This search looks for a formation energy of 0.28 eV/atom, within 0.06 eV/atom, among 8 crystals of space group P3m1 that contain lead. Each candidate is calculated in turn, using LDA in VASP. Earlier calculations provide the volume per atom for all candidates, as listed here.

```
candidate  volume per atom (Å³)
ZnPbTeSe                  30.43
CdPbSe2                   31.74
MgPbSe2                   30.62
Si2SnPb                   27.54
MnPbAsP                   19.59
GePb2C                    24.37
SnPb3                     38.27
Si3Pb3C2                  22.54
```

The choice follows a trend seen in earlier results for crystals of space group P3m1 that contain lead. When the volume per atom is larger, the formation energy is mostly lower. Candidate 1 is CdPbSe2, with a result of -0.36 eV/atom. The result is below the target. Next is Si2SnPb, whose volume per atom is smaller, at 27.54 Å³. It gives 0.31 eV/atom. This is the one that was looked for. The search stops after two runs.